Share of Bi replaced by As as a control on the lattice parameter b of Bi3SbTe3Se3 (single layer)

Using PBEsol in VASP, we look for the share of Bi replaced by As that brings the lattice parameter b of Bi3SbTe3Se3 (single layer) to 7.3013 Å, within 0.0200 Å. Runs are available at 0, 33.3, 66.7 and 100 % and at no other setting, so the answer must be one of these.

At 66.7 %, our first run yields 7.0461 Å. That is too low, and one run does not show which way to go, so we try 100 %. It gives 6.8441 Å.

A straight line through the last two runs reaches the target at about 25 %. The nearest available setting is 33.3 %, which gives 7.1628 Å. The last two runs, joined by a straight line, put the target at about 4 %. We take 0 % as the nearest setting and find 7.2880 Å. The result matches 7.3013 Å within the tolerance, which ends the search.